Calculations with PBE, run in GPAW 26.7.0, are used to locate the pressure at which the density of Al2SbP (P4/mmm) comes to 4.52 g/cm³, with a tolerance of 0.01 g/cm³. Calculations are available at 0, 1.5, 3 and 6 GPa and at no other settings.

At 0 GPa, the starting point, the result is 4.22 g/cm³. The value so far is too low. Since pressure raises the density, the next setting is 1.5 GPa, which gives 4.30 g/cm³. According to a straight line through the two most recent results, the target lies at about 5.6 GPa. Since the nearest setting available is 6 GPa, the next run is made there and gives 4.52 g/cm³. Here the result agrees with the target of 4.52 g/cm³ to within the tolerance, and the search closes after three runs.